Screening crystals of the WC type for a target elastic constant C33

The goal was to identify which of 9 crystals of the WC type has an elastic constant C33 of 310.2 GPa to within 3.0 GPa. For this purpose, the elastic constant C33 was calculated with EAM in LAMMPS, one candidate after another.

The candidates and their mean nearest-neighbour distance, taken from earlier calculations, are summarised in the following table.

| candidate | mean nearest-neighbour distance (Å) |
|---|---|
| FePd | 2.66 |
| TaCu | 2.70 |
| CoCu | 2.52 |
| AuPt | 2.81 |
| CoAg | 2.72 |
| CoPt | 2.57 |
| NiPd | 2.65 |
| CuAg | 2.74 |
| NiAg | 2.73 |

Earlier results for crystals of the WC type link a larger mean nearest-neighbour distance to a lower elastic constant C33 in most cases, and this tendency served as a guide in choosing among them.

The search started with TaCu, whose elastic constant C33 comes out as 243.8 GPa. The value falls short of the target, and we therefore selected CoPt, whose mean nearest-neighbour distance of 2.57 Å is smaller. Its calculation gives 311.6 GPa. Its value matches the target of 310.2 GPa within the tolerance, so this is the crystal that was sought.